The question is which of 12 crystals that contain germanium reaches a basal-plane thermal expansion coefficient at 300 K of 17 ×10⁻⁶/K, give or take 1 ×10⁻⁶/K. Each candidate gets its own PET-OMAD-S calculation in UPET. The table below collects the formation energy of the candidates, as found in earlier calculations.

```
candidate  structure  formation energy (eV/atom)
SiGe3          P-4m2                      0.0089
Si7Ge            R3m                      0.0042
GeTe             R3m                     -0.1020
SiGe            P3m1                      0.0120
CdGeN2           R3m                      0.1989
WSiGe           I4mm                     -0.2173
CaGe2      CdI2 type                     -0.5116
SrGe2      CdI2 type                     -0.5417
Si2GeSn        P-4m2                      0.1033
Si5Ge           P3m1                      0.0060
MgGeN2           R3m                     -0.4914
BaGe2      CdI2 type                     -0.5496
```

For crystals that contain germanium, a higher formation energy has mostly gone with a smaller basal-plane thermal expansion coefficient at 300 K in earlier results, so that's a useful guide here.

We start with MgGeN2, and its basal-plane thermal expansion coefficient at 300 K comes out at 7 ×10⁻⁶/K. Since the result is below the target, we pick BaGe2 with its lower formation energy of -0.5496 eV/atom. That gives 23 ×10⁻⁶/K. A straight line through the last two results puts the target at a formation energy of about -0.5278 eV/atom. The closest remaining candidate is SrGe2, at -0.5417 eV/atom, and it gives 40 ×10⁻⁶/K. So SrGe2 took us further from the target, even though formation energy said otherwise. Formation energy is only a rough guide, and the search continues. Since the result is above the target, we pick CaGe2 with its higher formation energy of -0.5116 eV/atom. That gives 17 ×10⁻⁶/K. This one meets the target of 17 ×10⁻⁶/K within the tolerance, which makes it the crystal we were after.